Selecting from crystals that contain aluminium by mean nearest-neighbour distance

Which of 11 crystals that contain aluminium has a mean nearest-neighbour distance of 2.0927 Å, within 0.0200 Å? We calculate the mean nearest-neighbour distance one candidate at a time with MACE-MPA-0 in MACE. Below, each candidate is listed with its mean atomic mass, which we already know.

```
candidate     structure  mean atomic mass (u)
TiAlRu             I4mm                 58.64
Al4Ni3Pt             R3                 59.89
Al2Cu2Ag2Au3       P3m1                109.75
Al3BAs4            P3m1                 48.93
TiAlNiRh           P4mm                 59.11
BaTiAl2O6         I-42m                 33.52
NbAlCd2S6            R3                 53.71
Al4CuIr          P4/mmm                 60.62
Ti2Al4W3           C222                 83.91
Al5Pt            P4/mmm                 55.00
Al6Ga2As7P           Cm                 53.55
```

We let earlier results for crystals that contain aluminium guide the choice. In those, the ones with a higher mean atomic mass mostly have a larger mean nearest-neighbour distance.

The search begins with Al2Cu2Ag2Au3, which gives 2.6563 Å. We need to come down, so we try a lower mean atomic mass: Al4CuIr at 60.62 u, which gives 2.5378 Å. Too high. We move to BaTiAl2O6, whose mean atomic mass is lower at 33.52 u, and get 1.9774 Å. With the result below the target, the next choice is Al6Ga2As7P, which has a higher mean atomic mass of 53.55 u. Its result is 2.4529 Å. Since the result is above the target, we pick a crystal with a lower mean atomic mass, namely Al3BAs4 (48.93 u). It gives 2.3375 Å. This search ends without a hit. The guiding rule, together with the five runs made, suggests a mean atomic mass somewhere from 33.52 u to 48.93 u, yet every candidate left to try sits outside that range. The nearest value came from BaTiAl2O6, at 1.9774 Å.